Which of 9 crystals that contain scandium has a volume per atom of 10.07 Å³, within 0.70 Å³? Candidates were calculated one at a time with r2SCAN+D3(BJ) in VASP 6.6.1.

Known values of the mean atomic mass for the candidates were as follows:

<table>
<tr><th>candidate</th><th>structure</th><th>mean atomic mass (u)</th></tr>
<tr><td>Sc2GeTe4</td><td>R-3m</td><td>96.13</td></tr>
<tr><td>Sc2Te2S</td><td>R-3m</td><td>75.43</td></tr>
<tr><td>ScAl2B3N6</td><td>P-6m2</td><td>17.95</td></tr>
<tr><td>ScSb3Te2Se4</td><td>Cm</td><td>98.13</td></tr>
<tr><td>ScCl3</td><td>R-3</td><td>37.83</td></tr>
<tr><td>ScHO2</td><td>P2_1/m</td><td>19.49</td></tr>
<tr><td>Sc2Sb2Te3Se3</td><td>Pm</td><td>95.31</td></tr>
<tr><td>Sc4Sb3AsTe4Se8</td><td>R3m</td><td>88.11</td></tr>
<tr><td>Sc2CdSnO6</td><td>P-3m1</td><td>41.70</td></tr>
</table>

Earlier results for crystals that contain scandium showed that those with a higher mean atomic mass mostly had a larger volume per atom. This guided the choice of candidates.

For Sc4Sb3AsTe4Se8, the first candidate, the volume per atom came out as 26.64 Å³.

The value was above the target. A lower mean atomic mass was needed, and ScHO2 (P2_1/m), at 19.49 u, gave 8.94 Å³.

Since the value fell short of the target, ScCl3, with its higher mean atomic mass of 37.83 u, was taken next, giving 25.54 Å³.

No untried candidate was found with a mean atomic mass between 19.49 u and 37.83 u, the range in which the results and the search rule placed the wanted crystal. The nearest value recorded was 8.94 Å³, for ScHO2 (P2_1/m). The search was closed at that point.